For WMo (CsCl type), the share of Mo replaced by Pb that brings the lattice parameter a to 3.1645 Å within 0.0030 Å was sought through calculations with MACE-MPA-0 in MACE 0.3.16. No settings other than 0, 6.25, 12.5 and 25 % can be used in the calculations.

Initially, a value of 3.1797 Å was obtained at 6.25 %.

The result exceeds the target. Since one run cannot indicate the direction, a further run was made at 12.5 %, which yielded 3.1939 Å.

Since the last step led away from the target, the setting was changed to 0 %, on the other side, yielding 3.1642 Å.

The target of 3.1645 Å was thus met within the tolerance, and no further runs were made.